We wish to determine the strain along [1-100] under uniaxial stress that brings the minimum direct gap of SiC (P-6m2) to 2.27 eV, to within 0.01 eV. The calculations are made in VASP 6.6.1 with r2SCAN+rVV10. In the present case, a calculation can be run at -2, -1, 0, +1 and +2 % only.

To begin with, we try 0 %, and the result is 2.24 eV. This is too low. Since a single run does not tell us in which direction to go, we make a second run at +1 %, which gives 2.20 eV. A linear estimate from the last two runs places the target near -0.7 %. The closest setting we can use is -1 %, and there the result is 2.27 eV. This is within the tolerance of the target, so the search ends here after three runs.